The aim here is to find the strain along [010] under uniaxial stress at which the mean nearest-neighbour distance of Si2Ge9Sn (Cm) reaches 2.4852 Å within 0.0004 Å, using PET-OMat-S calculations in UPET 0.3.1. Runs are available at 0, +1.5, +3 and +4.5 % and at no other settings, which means the setting in question can only be one of these.

At +1.5 %, the first value obtained is 2.4796 Å.

It is known that stretching a crystal usually moves its atoms apart. With the current value too low, this pointed the search toward +3 %, and the run there gave 2.4840 Å.

The result moved toward the target without reaching it, so the search goes on to +4.5 %, where the value is 2.4861 Å.

Here the search stops short of success: the target 2.4852 Å lies between the results for +3 % and +4.5 %, with no setting in between, and neither result is within the tolerance. The closer one is +4.5 %, at 2.4861 Å, and linear interpolation suggests about +3.9 %.